The aim is the strain along [0001] under uniaxial stress at which the transverse strain of Sc4AlN5 (R-3m) comes to 0.23 %, within 0.04 %. The runs use PBEsol in VASP 6.6.1. The accessible settings are limited to -2.4, -1.2, +1.2 and +2.4 %.

Starting at -2.4 %, the value is 0.47 %.
The value so far is too high. Since a crystal that is stretched in one direction usually shrinks across it, the next run uses +1.2 %, which gives -0.20 %.
A straight line through the last two runs reaches the target at about -1.1 %. The nearest available setting, -1.2 %, gives 0.23 %.
The result lies close enough to 0.23 %, within the tolerance, and the search is complete.

The runs, in the order performed, are as follows.

| strain (%) | transverse strain (%) |
|---|---|
| -2.4 | 0.47 |
| 1.2 | -0.20 |
| -1.2 | 0.23 |